## Searching crystals that contain sodium for a target bulk modulus

One candidate at a time, SevenNet-0 calculations in SevenNet give the bulk modulus of 10 crystals that contain sodium, with the aim of reaching 20.90 GPa within 4.00 GPa.

The following table lists the formation energy of each candidate, taken from earlier calculations.

| candidate | formation energy (eV/atom) |
|---|---|
| NaYF4 (R-3m) | -3.6226 |
| NaYSeS (Cm) | -1.7868 |
| CsNaPb2F6 (R3) | -2.4742 |
| Na5In3O4 (I4/mmm) | -0.9932 |
| KNaNbSbO6 (F-43m) | -2.0118 |
| NaInSe (P4/mmm) | -0.4696 |
| NaSc2AuO4 (C2/m) | -2.5511 |
| NaLiHg (P-6m2) | -0.1882 |
| NaFeSn (P6_3/mmc) | 0.3421 |
| NaAgS (Pnma) | -0.5411 |

Since earlier results for crystals that contain sodium show that those with a higher formation energy mostly have a lower bulk modulus, the formation energy of each candidate offered a guide to where its bulk modulus would lie. The search starts with Na5In3O4, which gives a bulk modulus of 32.15 GPa. This is too high, so a crystal with a higher formation energy is next: NaAgS, whose formation energy is -0.5411 eV/atom. It gives 22.32 GPa. This is the crystal sought, since its result meets the target of 20.90 GPa.